The biaxial strain in the (001) plane is sought at which MnFeB2 (P2_1/m) has a volume per atom of 7.749 Å³ within 0.007 Å³. Each run is a MACE-MPA-0 calculation in MACE. Calculations are available only at -0.5, 0, +0.5 and +1 %.

At 0 %, the first result is 7.801 Å³. The current value is too high. It is known that stretching a crystal usually gives it more volume, so the search moves to -0.5 % and obtains 7.753 Å³. This meets the target within the tolerance, and no further runs are needed.